At what pressure does Ta (bcc) have a Fermi velocity of 6.279 ×10⁵ m/s, to within 0.010 ×10⁵ m/s? I find out with calculations in GPAW 26.7.0, using r2SCAN. For this question I am restricted to runs at 0, 2, 4, 6 and 8 GPa.

A first calculation at 6 GPa yields 6.340 ×10⁵ m/s. Too high. To find the direction I need a second point, and at 2 GPa I obtain 6.202 ×10⁵ m/s. The linear estimate through the last two points is 4.2 GPa. Taking the nearest available setting, 4 GPa, I obtain 6.272 ×10⁵ m/s. This result lies close enough to 6.279 ×10⁵ m/s, and the search ends after three runs.